For AlP (zinc blende), we look for the shear strain between [001] and [110] at which the mean nearest-neighbour distance comes to 2.404 Å, within 0.001 Å. Each run is a calculation with GFN1-xTB in tblite 0.8.0. Calculations are available only at the following settings: 0, +0.75, +1.5 and +2.25 %.

We start at 0 % and obtain 2.408 Å. Since the first run already sat at one end of the range of settings and its value was too high, the remaining candidates all lie on one side of it. Of these, +0.75 % comes next, and it gives 2.404 Å. This lies close enough to the target, and we stop here.